# Finding the share of Ag replaced by Cu that gives ZrTiAg (P4/nmm) a chosen density

This search looks for the share of Ag replaced by Cu that gives ZrTiAg (P4/nmm) a density of 7.063 g/cm³, to within 0.030 g/cm³. Each run is a PET-OMat-S calculation in UPET 0.3.1. Runs can be made at 0, 25, 50, 75 and 100 % only.

A first calculation at 50 % yields 6.751 g/cm³. This falls short of the target. A second run is needed to find the direction. At 25 %, the value is 6.899 g/cm³. The last step went the right way but not far enough. The next run is at 0 %, further on. It gives 7.060 g/cm³. The result lies within the tolerance. No further runs were needed.